## Choosing the thickness of a hydrogen-capped film with (11-20) faces that gives SiC (wurtzite) a target electron affinity

We search for the thickness of a hydrogen-capped film with (11-20) faces that gives SiC (wurtzite) an electron affinity of 1.62 eV within 0.02 eV. The electron affinity is calculated with r2SCAN in VASP 6.6.1. Only the settings 4.6, 6.2, 7.7 and 9.2 Å are available for calculation.

The search starts at 9.2 Å, which gives 2.01 eV. At the starting setting, which lies at one end of the range, the value came out too high. All remaining candidates lie on one side of this setting. Of these, 7.7 Å was run next. Its result is 1.88 eV.

The last step went the right way but not far enough. The next run, further on at 4.6 Å, gives 1.58 eV. The target is bracketed by the runs at 4.6 Å and 7.7 Å. The run at 6.2 Å yields 1.63 eV. The target is met within the tolerance. The search ends with this run.